The question addressed here is what biaxial strain in the (001) plane gives Zn3P2 (P4_2/nmc) a density of 4.75 g/cm³, to within 0.01 g/cm³. Each step is a calculation with HSE06, carried out in VASP. The available settings are limited to -3, -2, -1 and 0 %.

At 0 %, the starting point, the result is 4.60 g/cm³. The current value is too low, and stretching a crystal usually lowers its density. The search therefore continued with -2 %, which produced 4.70 g/cm³.

Drawing a straight line through the last two results puts the target near -3.0 %. At -3 %, the nearest setting available, the value is 4.75 g/cm³. This is within the tolerance of the target, so the search ends here.